**Finding the biaxial strain in the (0001) plane at which Mg2ZnO3 (P-3m1) reaches a target minimum direct gap**

The question is at which biaxial strain in the (0001) plane the minimum direct gap of Mg2ZnO3 (P-3m1) reaches 5.177 eV, within 0.010 eV. We answer it with HSE06@PBE calculations in GPAW 26.7.0. Structure relaxation was done first, with PBEsol, and the values here build on those structures. Any run has to use one of -2.4, -1.6, -0.8 and 0 %. Settings in between are not available.

Starting from 0 %, we obtain 5.086 eV. The first run used a setting at the end of the range. Its result was too low. Only settings on one side remain. The next run uses -1.6 %. It gives 5.215 eV. From the last two runs, a straight line gives about -1.13 %. Closest available is -0.8 %, which gives 5.154 eV. -1.6 % and -0.8 % are neighbouring settings, and the target of 5.177 eV lies between their results. Neither result is within the tolerance, though. The closer one is -0.8 %, at 5.154 eV. A straight line between the two results reaches 5.177 eV at about -1.10 %.